Which of 10 crystals that contain iridium has a maximum zone-centre phonon frequency without LO shift of 560.73 cm⁻¹ within 10.00 cm⁻¹? Maximum zone-centre phonon frequency without LO shift is calculated one candidate at a time with MACE-MPA-0 in MACE. Candidates and their known mean atomic mass:

```
candidate            mean atomic mass (u)
Ir2N (antifluorite)                   133
IrRuO4 (P2_1/c)                        60
CoIrAsP (Pmm2)                         89
NiCuIr (P3m1)                         105
Ni3IrSi4 (Pm)                          60
BaMgIrO4 (I4mm)                        60
Al2Ir (P4/mmm)                         82
Co5Ir (Cmmm)                           81
PtIr7SiGe7 (Cm)                       130
NiIrSi2 (Pmc2_1)                       77
```

For crystals that contain iridium, earlier results link a higher mean atomic mass mostly to a lower maximum zone-centre phonon frequency without LO shift. The choice of candidates follows this.

First candidate: Ir2N, 164.72 cm⁻¹.

Below the target, so a lower mean atomic mass is tried next. IrRuO4, at 60 u, gives 563.97 cm⁻¹.

This crystal is the one looked for, and the search ends here.